Using PBEsol in VASP 6.6.1, the minimum optical phonon frequency is calculated for candidates from a set of 11 crystals that contain sulfur, one after another, until one reaches 88.05 cm⁻¹ within 3.00 cm⁻¹.

Earlier calculations give the mean nearest-neighbour distance of each candidate, as listed in the following table.

| candidate | structure | mean nearest-neighbour distance (Å) |
|---|---|---|
| Cd3HgTe3S | Pmm2 | 2.674 |
| CaCu2SiSeS3 | Cm | 2.256 |
| CdPb2Te2S | P-3m1 | 2.984 |
| TlAgS | Pnma | 2.694 |
| Cu2SiSeS2 | Imm2 | 2.204 |
| ZnAg2SnS4 | I-4 | 2.383 |
| Ru2SnSeS2 | Pc | 2.357 |
| Tl2BiSbS4 | C2/m | 2.857 |
| RbCu4S3 | P4/mmm | 2.435 |
| TiSO | P2_13 | 2.110 |
| HgPdS2 | P3m1 | 2.458 |

Earlier results for crystals that contain sulfur show that those with a larger mean nearest-neighbour distance mostly have a lower minimum optical phonon frequency. This guides the choice of candidates. The first calculation is made for HgPdS2 and yields 21.35 cm⁻¹. The value falls short of the target. The next choice is TiSO, which has a smaller mean nearest-neighbour distance of 2.110 Å, and the calculation gives 174.16 cm⁻¹. A straight line fitted to the previous two results reaches the target at a mean nearest-neighbour distance of about 2.306 Å. Of those not yet calculated, CaCu2SiSeS3 (2.256 Å) comes nearest and yields 50.42 cm⁻¹. A straight line through the last two results places the target at a mean nearest-neighbour distance of about 2.212 Å. Of the remaining candidates, Cu2SiSeS2 comes nearest, with 2.204 Å, and it gives 66.64 cm⁻¹. The interval from 2.110 Å to 2.204 Å is where, according to the results and the guiding rule, the mean nearest-neighbour distance of the wanted crystal should lie. None of the candidates not yet computed falls inside it, and the search therefore ended without a result. Its closest approach was Cu2SiSeS2, at 66.64 cm⁻¹.